The aim was to find the biaxial strain in the (100) plane at which the band gap of LuScSi2O7 (C2) reached 4.649 eV, within 0.020 eV. Each run was a PBE calculation in CP2K 2026.2. Relaxed structures were taken from prior PBEsol calculations. The settings open to the runs were limited to 0, +1.2, +2.4 and +3.6 %.

At 0 %, the first result was 4.757 eV.

Starting from an extreme setting gave a value that was too high. With every remaining setting on one side, +1.2 % was tried next, and the result was 4.659 eV. Since this lay within the tolerance, the search was complete.